Using VASP 6.6.1 with PBEsol, we calculate the lattice parameter a of 12 crystals with the spinel structure that contain sulfur one at a time until one comes within 0.06 Å of 11.57 Å.

The mean atomic mass is already known for each candidate and is listed below.

| candidate | mean atomic mass (u) |
|---|---|
| Mn2NiS4 | 42.40 |
| In2NiS4 | 59.51 |
| Co2CuS4 | 44.24 |
| La2MgS4 | 61.48 |
| Cr2NiS4 | 41.56 |
| Co2PdS4 | 50.36 |
| Lu2CdS4 | 84.37 |
| ZnGa2S4 | 47.58 |
| Sc2ZnS4 | 40.50 |
| In2CuS4 | 60.20 |
| MgCr2S4 | 36.65 |
| Sc2CdS4 | 47.22 |

Among crystals with the spinel structure that contain sulfur, earlier results indicate that the mean atomic mass and the lattice parameter a tend to rise together. This is used to guide the choice.

The first candidate is MgCr2S4, with a lattice parameter a of 10.07 Å.

Too low, so a higher mean atomic mass is called for. The next choice is La2MgS4, at 61.48 u, and it yields 11.53 Å.

It therefore matches the target of 11.57 Å, and the search is complete.